### Tuning the Fermi velocity of SiGe (P2/c) by biaxial strain in the (001) plane

The Fermi velocity of SiGe (P2/c) should come to 10.221 ×10⁵ m/s, within 0.020 ×10⁵ m/s. I search over the biaxial strain in the (001) plane, with PBE in CP2K 2026.2. I have no settings other than 0, +1.5, +3 and +4.5 % to work with.

The first run, at +1.5 %, gives 10.512 ×10⁵ m/s. Too high. One run does not show which way to go, so I try +3 %. It gives 10.265 ×10⁵ m/s. Right way, too small a step. I try +4.5 %, which gives 10.147 ×10⁵ m/s. I found no setting within the tolerance. Between the neighbours +3 % and +4.5 % the result passes 10.221 ×10⁵ m/s, at about +3.6 % if I draw a straight line. The nearer of the two is +3 %, with 10.265 ×10⁵ m/s.